**Which biaxial strain in the (0001) plane gives GaAlSb2 (R3m) the band gap I want**

Goal: a band gap of 0.46 eV for GaAlSb2 (R3m), within 0.02 eV, by adjusting the biaxial strain in the (0001) plane. Calculations: PBE+D3(BJ), GPAW. I used structures that had already been relaxed with PBEsol. The only settings available for runs are -2.4, -1.2, 0 and +2.4 %.

At 0 % the result is 0.36 eV. Since the result is too low and I could not yet tell which way to move, I tried -2.4 %: 0.51 eV.

By a straight line through the two latest results the target lies at about -1.6 %. At -1.2 %, the closest available, I get 0.47 eV. This meets the target of 0.46 eV within the tolerance, and I stopped after three runs.

Here are all the runs described above, in the order I made them.

| strain (%) | band gap (eV) |
|---|---|
| 0 | 0.36 |
| -2.4 | 0.51 |
| -1.2 | 0.47 |